# Finding a target maximum zone-centre phonon frequency without LO shift among crystals of space group P3m1

The target is a maximum zone-centre phonon frequency without LO shift of 537.08 cm⁻¹, with a tolerance of 30.00 cm⁻¹, among 11 crystals of space group P3m1. Each candidate is calculated separately with PET-OMAD-S in UPET 0.3.1. For each candidate, the volume per atom from earlier calculations is as follows.

| candidate | volume per atom (Å³) |
|---|---|
| Si4GeC | 16.95 |
| CdPbSe2 | 32.85 |
| Zn2HgTe2Se | 28.20 |
| AlSbP2 | 25.18 |
| Al2BSb2As | 23.15 |
| ZnCdSe2 | 25.19 |
| Y3Sc2InN6 | 12.93 |
| WSi3C4 | 10.93 |
| Al3Ga3Sb5P | 27.37 |
| Ga2InBi2Sb | 32.63 |
| YGaBN3 | 11.54 |

Earlier results for crystals of space group P3m1 show that those with a larger volume per atom mostly have a lower maximum zone-centre phonon frequency without LO shift. That guides the choice of the next candidate.

I started with ZnCdSe2 and got a maximum zone-centre phonon frequency without LO shift of 207.67 cm⁻¹.

To bring the value up, the next candidate has a smaller volume per atom: Si4GeC (16.95 Å³). The result is 644.14 cm⁻¹.

To bring the value down, the next candidate has a larger volume per atom: Al2BSb2As (23.15 Å³). The result is 580.81 cm⁻¹.

The last result lies above the target. Going to a larger volume per atom, the choice is AlSbP2 with 25.18 Å³, giving 468.51 cm⁻¹.

After four runs, the search ends without a match. Going by the results so far and the rule that guided the search, the crystal we want should have a volume per atom between 23.15 Å³ and 25.18 Å³, but none of the untried candidates falls in that window. The closest result was that of Al2BSb2As, at 580.81 cm⁻¹.